This section determines the biaxial strain in the (001) plane for which the strain normal to the plane of Fe2Co2NiPd3 (P2/m) is -1.029 % within 0.100 %. All runs use PBE in VASP 6.6.1. Runs are available at -1.6, -0.8, +0.8 and +1.6 % and at no intermediate or further settings.

The first calculation is done at -1.6 % and gives 0.989 %. It is known that a crystal that is stretched in a plane usually gets thinner across it. With the current value too high, this points to -0.8 % as the next setting. The run gave 0.495 %. The straight line through the two most recent results crosses the target at about +1.67 %. At +1.6 %, the nearest setting available, the result is -0.978 %. This is within the tolerance, so the search ends after three runs.